### Selecting among crystals that contain vanadium by formation energy

Which of 9 crystals that contain vanadium has a formation energy of −2.042 eV/atom, within 0.070 eV/atom? To answer this, the candidates are calculated one at a time with PBEsol in VASP 6.6.1.

For each candidate, the mean nearest-neighbour distance is already known from earlier calculations. The following table gives these values.

| candidate | structure | mean nearest-neighbour distance (Å) |
|---|---|---|
| ZrVSi2 | Pmc2_1 | 2.488 |
| VGaS4 | Cmmm | 2.318 |
| Hf4TaNb2VN8 | Fmm2 | 2.181 |
| TiTa2V2C5 | I4/mmm | 2.091 |
| HfV2Co2 | I4/mmm | 2.394 |
| VGaO3 | R3c | 1.930 |
| VS2 | Pnnm | 2.312 |
| VSiGe | P4mm | 2.573 |
| NbVBi2O8 | I-4m2 | 1.881 |

Among crystals that contain vanadium, the mean nearest-neighbour distance and the formation energy mostly rise together. So a larger mean nearest-neighbour distance points to a higher formation energy. This guides the next choice.

First, Hf4TaNb2VN8 is calculated. The result is −1.608 eV/atom. The value is too high. So the search moves to a smaller mean nearest-neighbour distance. The next candidate is TiTa2V2C5 (2.091 Å), which gives −0.622 eV/atom. Against the rule of thumb, TiTa2V2C5 moved the result away from the target. So the mean nearest-neighbour distance is only a rough guide. The search goes on. Since the value exceeds the target, a crystal with a smaller mean nearest-neighbour distance is chosen next. This is NbVBi2O8, at 1.881 Å, which gives −2.079 eV/atom. This crystal is the one sought. The search took three runs.